Aim: among 11 crystals of space group C2/m, find one with a shear modulus of 141.13 GPa, within 5.00 GPa. Candidates are calculated one by one with PET-OMAD-S in UPET 0.3.1. Earlier calculations give the formation energy of each candidate:

| candidate | formation energy (eV/atom) |
|---|---|
| InPt4Sb | -0.2360 |
| Ta3Nb2C5 | -0.6708 |
| Zr5CN4 | -1.7980 |
| Al2GaCu3S6 | -0.6115 |
| BaSrAl8 | -0.2149 |
| Sr3Hf3Al16 | -0.1648 |
| Ta3NbC4 | -0.6785 |
| MgSnC2N4 | -0.2399 |
| In2Au3Sn | -0.0952 |
| Hf3NbN4 | -1.7646 |
| WAs2 | -0.1091 |

Earlier results for crystals of space group C2/m show that a higher formation energy mostly goes with a lower shear modulus, which guides the choice.

The search starts with BaSrAl8, which gives 20.66 GPa. To go up, the next choice is Zr5CN4, whose formation energy of -1.7980 eV/atom is lower. It gives 138.83 GPa. This crystal fits the target, so the search stops here.